Target: a maximum gap near the Fermi level of 1.717 eV, within 0.060 eV. Candidates: 9 gold-doped crystals. Method: r2SCAN in the unnamed plane-wave code, one candidate at a time. The following table gives the known distance to the site's neighbours of the candidates. All values are from earlier calculations.

```
candidate	crystal structure	defect	mean distance to neighbours (Å)
ZnGeN2	Pna2_1	Au-doped, cell of 32 atoms	2.24
CdPtF6	R-3	Au-doped, cell of 32 atoms	2.27
Mg3Zn3SeS5	P3m1	Au-doped, cell of 36 atoms	2.54
Mg2Zn4Te3S3	Cm	Au-doped, cell of 36 atoms	2.71
Ca3PbF8	P4/mmm	Au-doped, cell of 48 atoms	2.42
SrCd2AsP	P4mm	Au-doped, cell of 30 atoms	3.08
LiTaO3	R3c	Au-doped, cell of 70 atoms	2.00
Cu2ZnSnS4	I-42m	Au-doped, cell of 40 atoms	2.59
Sn2PbTeSe2	P2_1	Au-doped, cell of 24 atoms	3.12
```

Among gold-doped crystals, a larger distance to the site's neighbours mostly goes with a smaller maximum gap near the Fermi level. Earlier results show this, and the search uses it.

The first candidate is Au-doped Ca3PbF8. Its maximum gap near the Fermi level comes out as 3.870 eV.

Too high. We pick a candidate with a larger distance to the site's neighbours, Au-doped Sn2PbTeSe2 (3.12 Å). The result is 0.682 eV.

Below the target, so we move to a smaller distance to the site's neighbours. Au-doped Mg2Zn4Te3S3 has 2.71 Å and gives 1.078 eV.

Too low. We pick a candidate with a smaller distance to the site's neighbours, Au-doped Mg3Zn3SeS5 (2.54 Å). The result is 1.750 eV.

This is the crystal the search looked for.